Finding the biaxial strain in the (001) plane that gives Ca2TiGeN4 (I-4) a target mean nearest-neighbour distance

Task: find the biaxial strain in the (001) plane at which the mean nearest-neighbour distance of Ca2TiGeN4 (I-4) reaches 2.0440 Å, within 0.0006 Å. Each run calculates the mean nearest-neighbour distance with PBE in SIESTA. Calculations can be run at -3, -2, -1 and 0 % and at no other settings.

Starting at -2 %, the result is 2.0351 Å. So far the value is too low. Given that stretching a crystal usually moves its atoms apart, -1 % is run next and produces 2.0390 Å. A straight line through the last two runs reaches the target at about +0.3 %. The nearest available setting, 0 %, gives 2.0439 Å. That is close enough to 2.0440 Å, and no further runs are made.